# Screening crystals of space group R-3 for a given volume per atom

Using LDA in the unnamed plane-wave code, the volume per atom is calculated for candidates from a set of 10 crystals of space group R-3, one after another, until one reaches 12.0 Å³ within 0.6 Å³.

For all candidates, the mean atomic mass is available in advance, as shown below.

| candidate | mean atomic mass (u) |
|---|---|
| PdPt3Te8 | 143 |
| Al2S3 | 30 |
| Cr2Te3 | 97 |
| Cr2S3 | 40 |
| Bi2S3 | 103 |
| ScGaO3 | 33 |
| MgGeO3 | 29 |
| MgSiO3 | 20 |
| Cr2Se3 | 68 |
| MgSnO3 | 38 |

For crystals of space group R-3, earlier results show a general trend: where the mean atomic mass is higher, the volume per atom is mostly larger. This trend guides the choice.

For the first candidate, Bi2S3, the calculated volume per atom is 27.8 Å³. The value exceeds the target. The next choice is MgSiO3, which has a lower mean atomic mass of 20 u, and the calculation gives 8.6 Å³. A linear estimate from the last two results suggests a mean atomic mass of roughly 35 u. The closest remaining candidate is ScGaO3 (33 u), which yields 10.3 Å³. The last two results, joined by a straight line, indicate a mean atomic mass of about 46 u. The next candidate is therefore Cr2S3, whose mean atomic mass of 40 u is closest, and the calculation gives 14.8 Å³. The result lies above the target, so the search turns to MgSnO3, whose mean atomic mass of 38 u is lower. Its calculated value is 11.0 Å³. The search ended without a match. Judging from the results so far and the rule that guided the search, the sought crystal should have a mean atomic mass between 38 u and 40 u, but none of the untried candidates falls in that range. The closest result, 11.0 Å³, belonged to MgSnO3.